**Picking a crystal by its elastic constant C11 from among crystals of space group P-6m2 that contain molybdenum**

Using SevenNet-l3i5 in SevenNet, I searched 11 crystals of space group P-6m2 that contain molybdenum for an elastic constant C11 of 335.17 GPa, within 9.00 GPa, one calculation at a time.

Before choosing, it helps to look at the mean nearest-neighbour distance of the candidates, which earlier calculations have already supplied. The table below gathers them.

```
candidate,mean nearest-neighbour distance (Å)
ZrMoN2,2.235
TiCo6Mo,2.491
W2MoN3,2.192
Ta2Mo3C5,2.213
Mo2GeC,2.316
Ta2MoN3,2.196
TaMoC2,2.227
TiCo4Mo,2.456
TiMo2C3,2.172
NbMoN2,2.171
Mo2SiC,2.293
```

Earlier results for crystals of space group P-6m2 that contain molybdenum show that those with a larger mean nearest-neighbour distance mostly have a lower elastic constant C11, and I used this to guide my choice.

1. I began with Ta2MoN3 and got 522.68 GPa.
2. That is too high, so next comes a crystal with a larger mean nearest-neighbour distance: TiCo4Mo, with 2.456 Å. It gives 336.10 GPa.

This crystal fits the target of 335.17 GPa, and I stopped there after two runs.